**Searching crystals that contain indium for a target effective electron mass**

Search over 16 crystals that contain indium for an effective electron mass of 0.16 mₑ, within 0.02 mₑ. One LDA calculation per candidate, run in CP2K. Earlier calculations give the band gap of each candidate:

| candidate | structure | band gap (eV) |
|---|---|---|
| InF3 | ReO3 type | 3.7 |
| InSnBr3 | Pnma | 1.8 |
| ScGaIn2N4 | Cm | 1.1 |
| In2BN3 | P3m1 | 0.5 |
| In2SeS | P-3m1 | 0.5 |
| GaInSeS | P6_3mc | 0.7 |
| ScInN2 | P-4m2 | 1.3 |
| InCl | Cmcm | 0.5 |
| ScInCu2O4 | C2/m | 1.1 |
| InB5P3N3 | Amm2 | 0.3 |
| ScInSi2O7 | C2 | 3.6 |
| InS | P6_3/mmc | 0.7 |
| Ga2InN3 | P6_3/mcm | 0.8 |
| Al2InB3N6 | P31m | 3.2 |
| ScInN2 | Pmn2_1 | 1.6 |
| ScInSiSnO7 | P1 | 3.0 |

The choice of candidates follows a trend seen earlier for crystals that contain indium. Those with a larger band gap mostly have a larger effective electron mass.

Starting with Al2InB3N6: 0.61 mₑ. To bring the value down, InB5P3N3 is chosen for its smaller band gap (0.3 eV). Result: 0.10 mₑ. The result is too low. Moving to a larger band gap, GaInSeS at 0.7 eV gives 0.11 mₑ. Linear estimate: target near band gap 2.7 eV. ScInSiSnO7, at 3.0 eV, is closest among those left and gives 0.42 mₑ. The result is too high. Moving to a smaller band gap, ScInN2 (P-4m2) at 1.3 eV gives 0.28 mₑ. Too high, so a crystal with a smaller band gap is next: Ga2InN3 (band gap 0.8 eV). It gives 0.15 mₑ. The result is close enough to 0.16 mₑ, and the search ends with this crystal.